We want to find which of 13 films that contain indium has a surface energy of 0.296 J/m², within 0.030 J/m². We calculate the surface energy for one candidate at a time with PBEsol in VASP 6.6.1.

Earlier calculations give the mean nearest-neighbour distance of each candidate, as listed below.

```
candidate	crystal structure	film	mean nearest-neighbour distance (Å)
InBSbP(11-20)	P3m1	3.9 Å	2.11
Ga2In3SbAs4(100)	Imm2	4.2 Å	2.51
Ga2InAu2(0001)	P6_3/mmc	6.4 Å	2.60
In2SbAs(010)	Cm	5.7 Å	2.85
AlInO3(11-20)	R3c	5.2 Å	1.91
In2TeS(100)	Pmn2_1	6.3 Å	2.60
AlIn2SbAs2(010)	Imm2	8.7 Å	2.59
In5SbP4(11-20)	R3m	6.4 Å	2.56
InAs(001)	rock salt	14.1 Å	2.79
In4Cu(110)	Ccce	8.2 Å	2.59
In5As4P(100)	I-4m2	8.6 Å	2.59
Sc5InN6(100)	C2/m	14.3 Å	2.16
GaIn2Sb3(010)	Imm2	20.3 Å	2.71
```

Earlier results for films that contain indium show that those with a larger mean nearest-neighbour distance mostly have a lower surface energy. I use this to guide the choice.

1. Our first calculation treats Sc5InN6(100) and gives a surface energy of 2.841 J/m².
2. Because the result is too high, we move to a larger mean nearest-neighbour distance and choose In2SbAs(010) (2.85 Å). Its result is 0.315 J/m².

That is close enough to 0.296 J/m², and the search ends with this crystal.